A target effective hole mass among crystals of three elements

We seek, among 12 crystals of three elements, a crystal whose effective hole mass is 0.8 mₑ, to within 0.1 mₑ. Candidates are calculated one after another with optB86b-vdW in VASP. A separate relaxation with r2SCAN supplied the crystal structures.

The following table gives the band gap of the candidates. The values come from earlier calculations.

| candidate | structure | band gap (eV) |
|---|---|---|
| WSnO4 | P2_13 | 3.59 |
| RbHO | Cmcm | 3.18 |
| LaScO3 | P3m1 | 3.51 |
| ScAlN2 | Cm | 0.78 |
| Zr3SiO8 | P2/m | 2.68 |
| TiSi3O8 | P2/m | 1.18 |
| LiBiO3 | R-3 | 1.34 |
| LiNbS3 | R3c | 0.87 |
| ZrHfO4 | R-3m | 3.46 |
| Zn5Te2Se3 | R3m | 0.47 |
| Si4Ge5Sn | I-4 | 0.55 |
| HfSiO4 | R-3m | 1.74 |

In earlier results for crystals of three elements, the band gap and the effective hole mass mostly rise together, so a larger band gap points to a larger effective hole mass. This rule informs the choice.

A first calculation for HfSiO4 gives an effective hole mass of 1.0 mₑ.

The result exceeds the target. We therefore turn to LiBiO3, whose band gap of 1.34 eV is smaller. Its value is 2.9 mₑ.

Contrary to the rule of thumb, LiBiO3 takes the result further from the target. Other factors besides the band gap must play a part. We go on. Since the value is too high, the next candidate should have a smaller band gap. For Zn5Te2Se3 (0.47 eV), the result is 0.2 mₑ.

A straight line through the last two results puts the target at a band gap of about 0.66 eV. Among the remaining candidates, Si4Ge5Sn comes nearest with 0.55 eV, and it gives 0.1 mₑ.

With Si4Ge5Sn, the search moves away from the target. The band gap clearly does not account for everything. We proceed nonetheless. Since the value is too low, the next candidate should have a larger band gap. For TiSi3O8 (1.18 eV), the result is 1.6 mₑ.

By a linear estimate from the last two results, the target corresponds to a band gap near 0.84 eV. The closest remaining candidate is LiNbS3 (0.87 eV), which yields 0.8 mₑ.

This meets the target of 0.8 mₑ within the tolerance. The crystal sought has been found after six runs.